### Which of the crystals of space group P3m1 that contain sulfur has the wanted minimum direct gap

The aim is to find, among 12 crystals of space group P3m1 that contain sulfur, one whose minimum direct gap is 2.36 eV within 0.07 eV. Candidates are done one at a time, with HSE06@PBE in GPAW. Before these calculations, all crystal structures had been relaxed with PBE+D3(BJ). For all candidates the mean atomic mass is known in advance.

<table>
<tr><th>candidate</th><th>mean atomic mass (u)</th></tr>
<tr><td>Al2SeS</td><td>41</td></tr>
<tr><td>Ga3In5Se6S2</td><td>83</td></tr>
<tr><td>GaTlS2</td><td>85</td></tr>
<tr><td>Zr3SnSe7S</td><td>81</td></tr>
<tr><td>HfSn4Se2S8</td><td>71</td></tr>
<tr><td>PtSn2SeS5</td><td>75</td></tr>
<tr><td>Be3CS</td><td>14</td></tr>
<tr><td>ZrHfSn2S8</td><td>64</td></tr>
<tr><td>Sn3SeS5</td><td>66</td></tr>
<tr><td>AlGaSeS</td><td>52</td></tr>
<tr><td>W2Se3S</td><td>106</td></tr>
<tr><td>Al2Ga2Se3S</td><td>58</td></tr>
</table>

Among crystals of space group P3m1 that contain sulfur, those with a higher mean atomic mass mostly have a smaller minimum direct gap. Earlier results show this. The search uses it.

The first candidate is Be3CS. Its minimum direct gap comes out at 2.88 eV. The result lies above the target. Next is Al2SeS, with a higher mean atomic mass of 41 u. It gives 3.17 eV. This is a step away from the target, contrary to the rule of thumb. The mean atomic mass of Al2SeS did not predict it well. The search continues. Since the result is above the target, I picked HfSn4Se2S8, whose mean atomic mass is higher, at 71 u. It came out at 1.91 eV. The linear estimate from the last two results is a mean atomic mass of about 60 u. Among the remaining candidates, Al2Ga2Se3S is nearest, with 58 u. The result is 2.38 eV. This crystal meets the target of 2.36 eV. The search stops here.